Worked problem: a target band gap among crystals of space group Fm-3m

The task is to find, among 8 crystals of space group Fm-3m, one with a band gap of 3.701 eV within 0.100 eV. Each candidate is calculated in turn with OFR2 in VASP. Given data: the formation energy of every candidate, taken from earlier calculations.

```
candidate  formation energy (eV/atom)
SrYPb6                        -0.3816
Ba2NbAlO6                     -3.1005
Sr2VAlO6                      -2.9777
MnNi6Sn                       -0.1177
Sr2TaAlO6                     -3.1899
Sr2NbAlO6                     -3.1349
AlRu7                          0.0320
AlRh7                         -0.2636
```

Earlier results for crystals of space group Fm-3m show that those with a higher formation energy mostly have a smaller band gap. This guides the choice of the next candidate. The first candidate is AlRu7, with a band gap of 0.000 eV. Too low. Next is Sr2TaAlO6, chosen for its lower formation energy of -3.1899 eV/atom, and it gives 3.686 eV. This is the crystal that was looked for, so the search ends here.